This search examines 15 crystals of three elements for a minimum direct gap of 3.59 eV, with a tolerance of 0.10 eV. Each candidate is calculated individually with AM05, using SIESTA. Prior to these calculations, all structures were relaxed with PBE. The candidates are listed below together with their mean atomic mass, which is known beforehand.

| candidate | mean atomic mass (u) |
|---|---|
| AlGa4As5 (Cm) | 68.05 |
| MgZn4O5 (Cm) | 36.58 |
| Pb5SeS4 (Immm) | 124.32 |
| HfSiC2 (P3m1) | 57.65 |
| Zn3GeO4 (P3m1) | 41.60 |
| LuNbO4 (P2/c) | 55.31 |
| Cd4SeS3 (P3m1) | 78.10 |
| Mg4Zn3O7 (Imm2) | 28.95 |
| CdZnS2 (P3m1) | 60.48 |
| HfSiO4 (Ima2) | 45.10 |
| In3AsP2 (C222) | 80.22 |
| MgGeO3 (R-3) | 28.99 |
| ZnCd2Te3 (P3m1) | 112.17 |
| AlInAs2 (R3m) | 72.91 |
| PbZrO3 (Amm2) | 69.28 |

In earlier results for crystals of three elements, the crystals with a higher mean atomic mass mostly have a smaller minimum direct gap. The search makes use of this. Pb5SeS4 is calculated first. Its minimum direct gap is 0.50 eV. The value is below the target. A lower mean atomic mass is therefore sought, and AlGa4As5 (68.05 u) is calculated next, giving 0.48 eV. Contrary to expectation, the result for AlGa4As5 moves away from the target. Since the mean atomic mass does not account for everything, the search is continued. Since the result is too low, the search moves to a lower mean atomic mass. The candidate MgGeO3, whose mean atomic mass is 28.99 u, gives 3.69 eV. This result matches the target within the tolerance, so the crystal is the one being looked for. The search required three runs.